Finding the biaxial strain in the (001) plane at which TlClO4 (F-43m) reaches a target volume per atom

For TlClO4 (F-43m), which biaxial strain in the (001) plane brings the volume per atom to 19.546 Å³, within 0.040 Å³? We calculate it with PBE, using Quantum ESPRESSO. Only -1.5, 0, +1.5 and +3 % are possible settings for a run here.

The first calculation is at 0 %, and it gives 19.795 Å³.
The value so far is too high. Since stretching a crystal usually gives it more volume, the next setting to try is -1.5 %, and it gives 19.528 Å³.
This is close enough to 19.546 Å³, within the tolerance. The search ends after two runs.
For exactly 19.546 Å³, interpolation gives a setting of about -1.40 %.